This section determines the biaxial strain in the (0001) plane at which the volume per atom of Mn6PdRu (P-6m2) reaches 11.529 Å³, within 0.020 Å³. The question is answered by calculations with PBEsol in Quantum ESPRESSO 7.5. Only the settings -0.75, 0, +0.75 and +1.5 % are accessible to calculation.

At 0 %, the first run produces a value of 11.282 Å³. It is known that stretching a crystal usually gives it more volume. As the value at this stage is too low, the search proceeds to +0.75 %, which gives 11.399 Å³. According to a linear estimate from the last two runs, the target lies at about +1.58 %. The calculation is carried out at +1.5 %, the nearest available setting, and produces 11.517 Å³. The target is thereby reached within the tolerance, and the search closes after three runs.